We searched for the share of C replaced by N that gave Si5GeC4 (Cm) a lattice parameter c of 7.992 Å, within 0.002 Å. The calculations used r2SCAN in VASP 6.6.1. The available settings were 0, 8.33, 12.5 and 25 %. No others could be used.

First we tried 12.5 %. That gave 7.987 Å.

The result fell short. We needed a second point, so we ran at 8.33 %. The value was 7.992 Å. That met the tolerance. The search was over after two runs.